Finding the share of P replaced by Sb that gives GaP (zinc blende) the wanted longitudinal speed of sound

The aim was to find the share of P replaced by Sb at which GaP (zinc blende) has a longitudinal speed of sound of 5.20 km/s, to within 0.10 km/s, using PET-MAD-S 1.6 calculations in UPET 0.3.1. Calculations are available only at 0, 25, 50, 75 and 100 %, so the answer is limited to these settings.

The first run, at 100 %, gives 3.96 km/s. With the first run at an extreme setting giving too low a value, there was only one way to go, and 50 % was run next, giving 4.72 km/s. By a linear estimate from the last two results the target lies near 18 %, so the next run was at 25 %, the closest available, giving 5.24 km/s. This lies within the tolerance around the target of 5.20 km/s, so the search ends after three runs.